# Finding the right biaxial strain in the (001) plane for a target volume per atom of Ta3Sn (Pm-3n)

The question here: at what biaxial strain in the (001) plane does the volume per atom of Ta3Sn (Pm-3n) reach 19.5 Å³, within 0.1 Å³? We answer it with PBE calculations in SIESTA 5.4.2. In this set of calculations, runs are possible at -1.2, 0, +1.2 and +2.4 % and nowhere in between.

We start at -1.2 % and get 18.7 Å³.

So far the result is too low. We know that stretching a crystal usually gives it more volume. That points us to +1.2 %, and this run gives 19.2 Å³.

A linear estimate from the last two points puts the target near +2.6 %, so we run at +2.4 %, the closest setting, and get 19.5 Å³.

That meets the target, so we stop after three runs.